Which share of Zn replaced by Mg gives ZnAlSbTe (R3m) a lattice parameter c of 7.494 Å, within 0.010 Å? Each run is a PET-OMat-S+D3(BJ) calculation in UPET. Runs are limited to 0, 33.3, 66.7 and 100 %.

First run at 100 %: 7.785 Å.

With the first run at one end of the range and its value too high, there is only one direction left to search. 66.7 % comes next and yields 7.667 Å.

The last two points put the target near 18 % on a straight line. Run at 33.3 %, the nearest available, gives 7.570 Å.

On a straight line through the last two runs, the target falls at about 7 %. The run at 0 %, closest to that, gives 7.490 Å.

This is within the tolerance, so the search ends.